This search looks for the thickness of a film with (101) faces that gives RuSn2 (I4/mcm) a density of states near the Fermi level of 0.873 states/eV per atom, within 0.010 states/eV per atom. All runs use PBEsol in VASP. Only a fixed set of settings is available for runs, namely 4.2, 6.4, 8.5 and 10.6 Å.

Starting at 6.4 Å, we get 0.701 states/eV per atom. That falls short of the target. To see which way to go we need a second run, at 4.2 Å, and it gives 0.875 states/eV per atom. This falls inside the tolerance, so the search is finished.